# Setting the density of BAs (zinc blende) by varying the pressure

We ask at which pressure the density of BAs (zinc blende) reaches 5.27 g/cm³, within 0.02 g/cm³. We answer this with PBE+D3 calculations in CP2K. Calculations are available only at 0, 2.5, 5 and 10 GPa.

At 0 GPa, the first calculation yields 5.17 g/cm³. The result to date is too low. The next step follows from the fact that pressure raises the density. Setting 2.5 GPa gives 5.26 g/cm³. This agrees with the target within the tolerance, and the search ends.